For Co2Ni2SiGe (P3m1), the lattice parameter c depends on the pressure. The search seeks a lattice parameter c of 4.877 Å, within 0.003 Å. The calculations use VASP 6.6.1 with PBEsol. Calculations are available only at 0, 2.5, 5 and 7.5 GPa.

The first run is made at 0 GPa. The result is 4.937 Å. So far the value was too high. The search moved to 5 GPa because pressure usually shortens the lattice parameters. This run gave 4.895 Å. A straight line through the last two runs reaches the target at about 7.1 GPa. The nearest available setting is 7.5 GPa. It gives 4.876 Å. The value is within the tolerance of the target, so the search stopped.

The following table summarizes the runs. Their order is the order in which they were made.

```
pressure (GPa)  c (Å)
0               4.937
5               4.895
7.5             4.876
```